Identifying a crystal of suitable change in volume per atom among point defects in crystals that contain arsenic

Which of 12 point defects in crystals that contain arsenic has a change in volume per atom of −2.1 %, within 0.1 %? The change in volume per atom is calculated with PBEsol in VASP 6.6.1 for one candidate at a time.

For each candidate, the distance to the site's neighbours is known from earlier calculations and is given below.

```
candidate	crystal structure	defect	mean distance to neighbours (Å)
Rb2Ca2SbAs	P4mm	12.5% Ba, +1.5% biaxial strain in the (001) plane	4.028
Al2SbAs	Pmn2_1	Si-doped, cell of 32 atoms	2.436
NbSiAs	P4/nmm	Ge-doped, cell of 24 atoms	2.582
BaCu2AsP	I4mm	Si-doped, cell of 25 atoms	2.390
Li2Fe2AsP	P4mm	12.5% Mg	2.752
TaNbAsP	Pc	12.5% O	2.442
Al2GaAsP2	Imm2	Sn-doped, cell of 30 atoms	2.563
Al2In2AsN3	Pm	Ge-doped, cell of 32 atoms	2.495
Al3AsP2	C222	Ga-doped, cell of 24 atoms	2.391
Ca3AsCl3	Pm-3m	O-doped, cell of 28 atoms	2.337
NbMoAs2	P-3m1	Ge-doped, cell of 32 atoms	2.599
NiAs2	Pnnm	25% Al	2.535
```

The choice of candidates is guided by earlier results for point defects in crystals that contain arsenic, in which a larger distance to the site's neighbours mostly coincides with a larger change in volume per atom.

1. The calculation for Si-doped BaCu2AsP, taken first, yields −1.8 %.
2. Because the result is too high, O-doped Ca3AsCl3 is calculated next. Its distance to the site's neighbours of 2.337 Å is smaller, and it yields −2.1 %.

The crystal therefore meets the requirement, and no further candidate is examined.